Calculations with SevenNet-0, run in SevenNet, can tell us at which share of Ga replaced by Al the longitudinal speed of sound of MgGa4CdO8 (F-43m) comes to 7.06 km/s, within a tolerance of 0.06 km/s. It helps to keep in mind that the calculations cover just 25, 50, 75 and 100 %, and nothing beyond these settings.

The first run, at 75 %, gives 7.41 km/s. The value is above the target, but from one run we cannot yet tell which way the setting should change. A second run at 100 % gives 7.88 km/s. A straight line through the last two runs reaches the target at about 56 %. The nearest available setting is 50 %, which gives 7.03 km/s. That result lies within the tolerance, and the search ends here, after three runs.

Here are the same runs again, set out in a table in the sequence in which they were done.

```
share replaced (%),longitudinal speed of sound (km/s)
75,7.41
100,7.88
50,7.03
```